# Target density among crystals of space group P3m1

Goal: a density of 4.401 g/cm³, within 0.300 g/cm³, among 9 crystals of space group P3m1. One candidate per run, calculated with MACE-MPA-0 in MACE.

The following table gives the mean atomic mass of every candidate, known in advance.

```
candidate     mean atomic mass (u)
ZnCdO2                        52.4
SrAlCdSi2                     56.6
Sc2AlInN4                     36.0
ZnCd3S4                       66.4
K2Pb2SbP                     107.6
Ti2Si3C5                      24.0
In2Ni2Au                     108.8
Cr2WMoN4                      55.0
Cu2Ag2Au3Sn2                 130.1
```

In earlier results on crystals of space group P3m1, mean atomic masses and densities mostly rise together, a higher mean atomic mass going with a higher density. The search relies on this.

Run 1: ZnCdO2, giving 5.972 g/cm³. Next, with a lower mean atomic mass: Sc2AlInN4 (36.0 u), giving 4.312 g/cm³. This is the crystal being looked for. The search ends after two runs.